**Finding the biaxial strain in the (001) plane at which V2WCN2 (Amm2) attains a chosen mean nearest-neighbour distance**

I sought the biaxial strain in the (001) plane at which the mean nearest-neighbour distance of V2WCN2 (Amm2) reaches 2.0944 Å within 0.0020 Å, using PBEsol calculations in the unnamed code. Calculations can be carried out only at the following settings: 0, +1.5, +3 and +4.5 %.

I began at 0 % and obtained 2.0905 Å.

It is known that stretching a crystal usually moves its atoms apart. As my value so far was too low, I moved to +1.5 %, where the calculation gave 2.0992 Å. For the adjacent settings 0 % and +1.5 %, the results enclose 2.0944 Å but remain outside the tolerance. I found the closest agreement for 0 %, with 2.0905 Å. Linear interpolation between 0 % and +1.5 % suggests that the target corresponds to about +0.7 %.